## Finding the biaxial strain in the (11-20) plane that gives GaAlP2 (P3m1) a chosen density

The biaxial strain in the (11-20) plane is varied until the density of GaAlP2 (P3m1) comes to 3.203 g/cm³, within 0.010 g/cm³. The runs use SevenNet-l3i5 in SevenNet. Only -2.4, -1.2, 0, +1.2 and +2.4 % are possible as settings for the runs.

Starting at 0 %, the calculation gives 3.160 g/cm³. So far the result is too low. It is known that stretching a crystal usually lowers its density. This points to -2.4 % as the next setting, which gives 3.256 g/cm³. By a linear estimate from the last two runs, the target lies at about -1.1 %. The next run uses the nearest setting, -1.2 %, and gives 3.209 g/cm³. This result is close enough to the target, so no further run is needed.